Matching the volume per atom of Fe9PtSn2 (Cmmm) to a target through the strain along [100] under uniaxial stress

At which strain along [100] under uniaxial stress does the volume per atom of Fe9PtSn2 (Cmmm) reach 13.03 Å³, within 0.01 Å³? Calculations with PBEsol in GPAW answer this. The calculations are limited to 0, +1.2, +2.4 and +3.6 %.

First result: 12.92 Å³, at 0 %. The current value is too low. Stretching a crystal usually gives it more volume, so +1.2 % is the next choice, and it gives 12.99 Å³. A straight line through the last two runs reaches the target near +1.9 %. The nearest available setting, +2.4 %, gives 13.03 Å³. That is within tolerance, so no further run is needed. The search took three runs.